**The electron affinity of films that contain oxygen: locating a target value**

Among 11 films that contain oxygen, one is to be found whose electron affinity equals 3.7 eV within a tolerance of 0.1 eV. The candidates are calculated one after another, with PBEsol in CP2K. The calculations were performed on structures previously relaxed with PBE. For each candidate, the band gap has been calculated previously. These values are collected in the table.

| candidate | crystal structure | film | band gap (eV) |
|---|---|---|---|
| AlAgO2(11-20) | R-3m | 4.4 Å | 1.4 |
| TiO2(001) | C2/m | 19.0 Å | 2.5 |
| NaTaO3(100) | Cmcm | 7.2 Å | 4.0 |
| MgSiO3(100) | C2/m | 12.6 Å | 4.3 |
| ScAlO3(100) | C2/m | 10.6 Å | 2.8 |
| LuTaO4(001) | P2/c | 5.2 Å | 3.2 |
| MgWO4(010) | P2/c | 5.8 Å | 3.9 |
| Ta2O5(010) | Cmmm | 6.6 Å | 1.8 |
| SrMoO4(001) | I4_1/a | 9.1 Å | 3.7 |
| AgIO4(110) | I-42m | 3.7 Å | 1.2 |
| ZrTiN2O(010) | Cc | 10.8 Å | 1.5 |

For films that contain oxygen, earlier results indicate that the electron affinity is mostly smaller where the band gap is larger. This trend is used in choosing the next candidate. The first candidate is NaTaO3(100), and its electron affinity is found to be 3.5 eV. Since the result falls short of the target, the next candidate should have a smaller band gap. SrMoO4(001) is chosen (3.7 eV), and 3.5 eV is obtained. This is too low, so a crystal with a smaller band gap is taken next: LuTaO4(001), whose band gap is 3.2 eV. It gives 3.6 eV. This result is within the tolerance of the target, so the search among the crystals is complete.